Calculations with PET-MAD-S 1.6 in UPET are used to determine the thickness of a film with (100) faces at which Sc4InN5 (C2/m) has a mean nearest-neighbour distance of 2.1402 Å, within 0.0070 Å. Calculations are available only at 4.6, 9.2, 13.8 and 18.4 Å, so the question can be answered only for these settings.

At 18.4 Å, the initial calculation yields 2.1594 Å. Because the opening run at the extreme end of the range already produced a value above the target, the search could move in one direction only. At 9.2 Å the result was 2.0878 Å. Since the results at 9.2 Å and 18.4 Å bracket the target, 13.8 Å, which lies between them, is tried next and yields 2.1379 Å. The result is close enough to the target value of 2.1402 Å, so the search ends after three runs.